Among 13 crystals of three elements, I searched for one whose effective electron mass equals 0.20 mₑ to within 0.03 mₑ, using PBE calculations in SIESTA, one candidate at a time. Prior to these calculations, the crystal structures were relaxed with PBEsol. From earlier calculations, I have the following values of band gap for the candidates.

```
candidate  structure  band gap (eV)
Y2Al3N5         R-3m           0.55
In3BiO6           R3           1.80
InAlSb2        F-43m           0.67
GeSn5N8           Pm           0.31
HfSnO4          Cmmm           2.18
YAl5N6          P2/m           1.90
Ag5I2Cl3        Immm           1.05
HfSi5N8          I-4           3.40
In2CdS4       spinel           1.39
AlGa4Sb5         R3m           0.30
ScInN2          P3m1           1.59
MgRh2O4       spinel           1.14
Hf2TiO6        P-3m1           1.93
```

To choose among the candidates, I relied on earlier results for crystals of three elements: in these, the effective electron mass is mostly larger where the band gap is larger. For the first candidate, AlGa4Sb5, the calculation gives 0.02 mₑ. Because this is too low, I picked InAlSb2 next, with a larger band gap (0.67 eV). The calculation yields 0.05 mₑ. A linear estimate from the last two points gives a band gap of about 2.52 eV, so I chose HfSnO4, whose band gap of 2.18 eV is the nearest among the remaining candidates. This gives 0.33 mₑ. Linearly, the last two results suggest a band gap of roughly 1.48 eV. The nearest remaining candidate, In2CdS4 (1.39 eV), gives 0.12 mₑ. From a linear estimate based on the last two results, the target corresponds to a band gap near 1.69 eV. The closest remaining candidate is ScInN2, with 1.59 eV. Its result is 0.21 mₑ. With this result, the crystal meets the target value 0.20 mₑ, and no further candidates were needed.